From a set of 10 crystals that contain beryllium, a crystal with an effective hole mass of 1.3 mₑ, within 0.1 mₑ, is to be found. For this, PBE calculations in SIESTA are carried out on one candidate after another. Structural relaxation had been performed separately, with PBEsol, before the values reported here were computed.

Values of the band gap from earlier calculations are available for all candidates and are collected below.

<table>
<tr><th>candidate</th><th>structure</th><th>band gap (eV)</th></tr>
<tr><td>ZnBe3O4</td><td>Amm2</td><td>3.7</td></tr>
<tr><td>Zn3BeO4</td><td>P3m1</td><td>1.5</td></tr>
<tr><td>MgBe3Se2S2</td><td>R3m</td><td>1.9</td></tr>
<tr><td>ZnBeCd4Te4Se2</td><td>P3m1</td><td>0.5</td></tr>
<tr><td>LaYBe2O5</td><td>Cc</td><td>4.5</td></tr>
<tr><td>Be3CdSe2S2</td><td>R3m</td><td>1.2</td></tr>
<tr><td>Mg2Be4P3N</td><td>Cm</td><td>0.6</td></tr>
<tr><td>Be3HgSe2S2</td><td>R3m</td><td>0.6</td></tr>
<tr><td>LaScBe2O5</td><td>Cc</td><td>4.4</td></tr>
<tr><td>ZnBe3Se2S2</td><td>R3m</td><td>1.9</td></tr>
</table>

Among crystals that contain beryllium, earlier results indicate that a larger band gap mostly goes with a larger effective hole mass. The search uses this as a guide. The first calculation concerns Mg2Be4P3N. Its effective hole mass comes out at 0.4 mₑ. The result lies below the target. Moving to a larger band gap, the next candidate is ZnBe3O4 (3.7 eV), which gives 1.3 mₑ. This lies within the tolerance, and the crystal is accordingly the one being looked for.